At which biaxial strain in the (001) plane does the band gap of GaAlN2 (P-4m2) come to 2.58 eV, within 0.01 eV? This is determined with vdW-DF in SIESTA. No settings other than -2, -1, 0, +1 and +2 % were considered in the runs.

The search is started at -2 %, which gives 2.80 eV. The first run was made at the extreme setting and gave a value that is too high, so only settings on one side remain. The next run, at -1 %, gives 2.75 eV.

A straight line through the last two runs reaches the target at about +2.4 %. The nearest available setting, +2 %, gives 2.58 eV. At +2 %, a value of 2.58 eV is found, which meets the target. The search required three runs.